**Search across crystals that contain cadmium for a given minimum direct gap**

The aim is to find, among 14 crystals that contain cadmium, one with a minimum direct gap of 1.325 eV within 0.080 eV. Candidates are calculated one by one using rSCAN in VASP. The crystal structures were relaxed beforehand with r2SCAN.

The candidates, with their known values of mean atomic mass, are as follows.

\begin{tabular}{lrr}
\hline
candidate & structure & mean atomic mass (u) \\
\hline
Mg3Zn2CdO6 & Pm & 34 \\
Zn2CdHgS4 & R3m & 72 \\
La2CdNiO6 & R-3 & 54 \\
Mg2Zn3CdO6 & Cm & 38 \\
ZnIn4CdO8 & F-43m & 55 \\
CaCdO2 & P4/mmm & 46 \\
ZnCdTe2 & Pmn2\_1 & 108 \\
ZnCdO2 & Cmmm & 52 \\
Mg3Zn2Cd3S8 & Pm & 50 \\
MgCd5SeS5 & P31m & 69 \\
ZnCdSe2 & Pmn2\_1 & 84 \\
HgCdTe2 & P3m1 & 142 \\
Ba2CdN2 & I4/mmm & 83 \\
CdCN2 & R-3m & 38 \\
\hline
\end{tabular}

Earlier results for crystals that contain cadmium show that those with a higher mean atomic mass mostly have a smaller minimum direct gap, and this guides the choice of the next candidate.

1. We begin with MgCd5SeS5, which gives 1.801 eV.
2. Since the value is too high, ZnCdSe2 is tried next because of its higher mean atomic mass of 84 u. Its result is 1.289 eV.

This is the crystal the search was looking for, so it ends here.